### Adjusting the biaxial strain in the (0001) plane to reach a required minimum direct gap of Zn2SeS (P3m1)

The aim is to find the biaxial strain in the (0001) plane that brings the minimum direct gap of Zn2SeS (P3m1) to 2.388 eV, with a tolerance of 0.009 eV. Runs were done with HSE06@PBE in GPAW. The structures used were not relaxed with the present method but had been relaxed earlier with PBEsol. The available settings are limited to -4.5, -3, -1.5 and 0 %.

Starting at 0 %, the result is 2.565 eV. -1.5 % was taken next, giving 2.555 eV. This follows because the first run, made at an extreme setting, was too high, so only settings on one side were left. The last step went the right way but not far enough, so -4.5 % is tried next. It gives 2.383 eV. The result is close enough to the target of 2.388 eV, and three runs were needed in total. Interpolating between the runs, a value of exactly 2.388 eV is estimated at about -4.41 %.